We determine the biaxial strain in its plane at which Ge2TeSe (single layer) has a minimum direct gap of 1.03 eV. The tolerance is 0.01 eV. Calculations use HSE06@PBE as implemented in GPAW 26.7.0. The geometries come from an earlier relaxation with r2SCAN+rVV10. Calculations are available only at 0, +0.5, +1 and +2 %.

We begin with 0 %, which gives 0.99 eV. The opening run, at an extreme setting, returns too low a value. This leaves settings on one side only. With +0.5 %, the result is 1.03 eV. With this result inside the tolerance, the search stops.